For MnFe2Ni3 (Pmma), the strain along [001] under uniaxial stress is changed until the transverse strain is 1.1 %, within 0.1 %. All runs are done with PBE in VASP 6.6.1. Only the values -1.5, -0.75, +0.75 and +1.5 % can be sampled in the calculations.

The search begins at −1.5 %, which gives 1.5 %. The value so far is too high. We know that a crystal that is stretched in one direction usually shrinks across it. The next run therefore used −0.75 %. It gave 1.1 %. This is within the tolerance of the target. The search ends here.